Search of crystals of four elements by mean nearest-neighbour distance

Among 12 crystals of four elements, which one has a mean nearest-neighbour distance of 2.190 Å, within 0.020 Å? Calculations with HSE06 in the unnamed code check one candidate at a time. The candidates and their known mean atomic mass are listed here.

| candidate | structure | mean atomic mass (u) |
|---|---|---|
| Ba2LaRuO6 | R-3 | 61.06 |
| BaTi2PbS6 | P4/mmm | 63.26 |
| Ca2Ti2SO5 | Fmm2 | 28.79 |
| Ba3TiTa2O9 | P-3m1 | 64.38 |
| TaNbAg2O6 | R3 | 58.56 |
| Al6SbAsP4 | C222 | 40.21 |
| SiGe2Sn3N8 | Cm | 45.82 |
| Cd2BiSbO6 | R3 | 65.16 |
| Ti3TaCN3 | P-6m2 | 47.32 |
| La2ScInO6 | C2/m | 53.36 |
| ScVB2O6 | R-3 | 21.35 |
| Zr4Ti3SnO16 | Pmm2 | 36.80 |

The rule for crystals of four elements is simple. A higher mean atomic mass mostly comes with a larger mean nearest-neighbour distance. So mean atomic mass guides the search.

The calculation for Ca2Ti2SO5 comes first. It gives a mean nearest-neighbour distance of 1.975 Å.

This is too low, so we need a higher mean atomic mass. Zr4Ti3SnO16 has 36.80 u. Its result is 2.018 Å.

The value is too low. A higher mean atomic mass should help, so we try Ti3TaCN3 (47.32 u). It gives 2.047 Å.

That is too low. So a crystal with a higher mean atomic mass is next: La2ScInO6, with 53.36 u. It gives 2.145 Å.

Draw a straight line through the last two results. It meets the target at a mean atomic mass of about 56.13 u. So we try TaNbAg2O6, whose mean atomic mass is 58.56 u. It gives 2.020 Å.

This is further from the target, not closer. So the mean atomic mass is not the only factor. We go on with the search after TaNbAg2O6. Since the value is too low, the next candidate should have a higher mean atomic mass. That is Ba3TiTa2O9, at 64.38 u, and it yields 2.181 Å.

The result meets 2.190 Å. This is the crystal we sought, found after six runs.